Among 16 crystals of space group R-3m, the aim is a volume per atom of 9.6 Å³ (tolerance 0.7 Å³). Candidates are calculated one by one using HSE06 in VASP. The mean atomic mass of each candidate is already known and listed below.

```json
[
  {"candidate": "SrZnO2", "mean atomic mass (u)": 46},
  {"candidate": "ZnCN2", "mean atomic mass (u)": 26},
  {"candidate": "LiInS2", "mean atomic mass (u)": 46},
  {"candidate": "CdCN2", "mean atomic mass (u)": 38},
  {"candidate": "AuIrSe2", "mean atomic mass (u)": 137},
  {"candidate": "Li4NF", "mean atomic mass (u)": 10},
  {"candidate": "AlCuO2", "mean atomic mass (u)": 31},
  {"candidate": "BaSrTe2", "mean atomic mass (u)": 120},
  {"candidate": "MgZnS2", "mean atomic mass (u)": 38},
  {"candidate": "HgCN2", "mean atomic mass (u)": 60},
  {"candidate": "GaAuS2", "mean atomic mass (u)": 83},
  {"candidate": "Li4BrN", "mean atomic mass (u)": 20},
  {"candidate": "Cs2Pb2O3", "mean atomic mass (u)": 104},
  {"candidate": "SrHfN2", "mean atomic mass (u)": 74},
  {"candidate": "BaSiF6", "mean atomic mass (u)": 35},
  {"candidate": "Sn2SO3", "mean atomic mass (u)": 53}
]
```

For crystals of space group R-3m, a larger volume per atom has mostly been found together with a higher mean atomic mass, and the selection relies on this.

1. First, SrZnO2 is calculated, yielding 19.0 Å³.
2. The result exceeds the target. We turn to Li4BrN, whose mean atomic mass is lower at 20 u, and obtain 13.5 Å³.
3. Too high: the next candidate needs a lower mean atomic mass. Li4NF, at 10 u, yields 9.9 Å³.

This is the crystal sought, and the search ends after three runs.